# Choice of the biaxial strain in the (0001) plane for a prescribed minimum direct gap of MgH2O2 (P-3m1)

We determine the biaxial strain in the (0001) plane at which the minimum direct gap of MgH2O2 (P-3m1) reaches 5.20 eV within 0.01 eV, using r2SCAN+rVV10 calculations in VASP. Calculations are available only at the following settings: 0, +1, +2 and +3 %.

The first run, at 0 %, gives 5.28 eV. An extreme setting was tried first. Its result was too high, which leaves only the settings on one side of it. Of these, +1 % is run next and gives 5.20 eV. This agrees with the target within the tolerance. The search ends after two runs.